LiAl (Fd-3m): adjusting strain along [111] under uniaxial stress to reach a target density

This search concerns LiAl (Fd-3m): which strain along [111] under uniaxial stress gives a density of 1.79 g/cm³, within 0.01 g/cm³? Each run is a PW91 calculation in VASP. We can only run the calculations at -3, -1.5, 0, +1.5 and +3 %.

We start at 0 % and get 1.75 g/cm³. The current value is too low. From physics, stretching a crystal usually lowers its density. That points us to -1.5 %, and the run gives 1.77 g/cm³. A linear estimate based on the last two runs gives -3.0 %. Next is -3 %, the closest available setting, with a result of 1.79 g/cm³. The value lies within the tolerance of the target, so no further runs are needed.

The runs described above are summarized below in the order they were performed.

| strain (%) | density (g/cm³) |
|---|---|
| 0 | 1.75 |
| -1.5 | 1.77 |
| -3 | 1.79 |